The question here is at which biaxial strain in the (0001) plane the band gap of AlBN2 (R3m) reaches 3.627 eV, within 0.010 eV. I answered it with r2SCAN calculations in VASP 6.6.1. The crystal structures were relaxed beforehand with a different method, PBEsol. Keep in mind that we can run it at -1.6, -0.8, 0, +0.8 and +1.6 %, and at no other setting.

Starting at +0.8 %, the result was 3.745 eV. That is too high, and from one run alone it isn't clear which way to go, so the second run was at 0 %. It gave 3.694 eV. The linear estimate from the two latest runs is about -1.05 %. At -0.8 %, the nearest setting available, the result was 3.629 eV. That meets the target within the tolerance, so there was no need to go further. In all, the search used three runs.